**Pressure required for a given volume per atom of CuPt3 (Pmmm)**

The target is a volume per atom of 14.22 Å³ ± 0.03 Å³ for CuPt3 (Pmmm). The pressure is varied, and each setting is evaluated with PET-MAD-S 1.6 in UPET. Calculations are available only at 0, 2.5, 5, 7.5 and 10 GPa.

At 0 GPa, the first calculation yielded 14.53 Å³. Because pressure lowers the volume per atom, a result that is too high indicates on which side the next setting lies. 2.5 GPa was therefore run, giving 14.36 Å³. A linear estimate from the last two results places the target near 4.6 GPa. The closest available setting is 5 GPa, which gave 14.20 Å³. With this result inside the tolerance, the search was concluded after three runs.